The aim is a volume per atom of 17.32 Å³ for Zr2Ni (I4/mcm), within 0.03 Å³, and the pressure needed for it is determined by calculation (PBEsol, Quantum ESPRESSO 7.5). The runs are limited to 0, 1.5, 3 and 4.5 GPa, and no other settings can be calculated.

A first run was made at 4.5 GPa, giving 17.12 Å³.

The result so far is too low. Given that pressure lowers the volume per atom, the appropriate next setting is 3 GPa, and the value obtained with it is 17.30 Å³. As the target is reached within the tolerance, the search is stopped. Two runs were made in all.